**Selecting among crystals of four elements by formation energy**

Among 12 crystals of four elements, we look for one with a formation energy of −0.882 eV/atom, to within 0.090 eV/atom. Candidates are calculated one after another with PBEsol in ABINIT 10.8.3. The volume per atom of every candidate is already known from earlier calculations. The table lists these values.

```
candidate   structure  volume per atom (Å³)
YAlInN3          C2/m                 11.70
Ba2ZnWO6        Fm-3m                 13.21
Sr2NbBiO6        I4/m                 14.58
RbNa3Li4O4         Pm                 12.26
Ba2ScNbS6       Fm-3m                 23.38
MgZn3Se2S2       P3m1                 21.65
In3AsPN          P3m1                 22.77
YScP2O8         I-4m2                 11.15
ZrTiPb2O6       Fm-3m                 13.04
SrCaTi2O6       I-42m                 11.38
Sr6Si2SO         C2/m                 28.59
Sc2AlGaS6          R3                 19.14
```

Guide for the search: in earlier results for crystals of four elements, a larger volume per atom mostly came with a higher formation energy. For the first candidate, Sc2AlGaS6, the result is −1.356 eV/atom. The value falls short of the target. A crystal with a larger volume per atom is next, MgZn3Se2S2 with 21.65 Å³, and it gives −0.877 eV/atom. That meets the tolerance. The search ends here after two runs.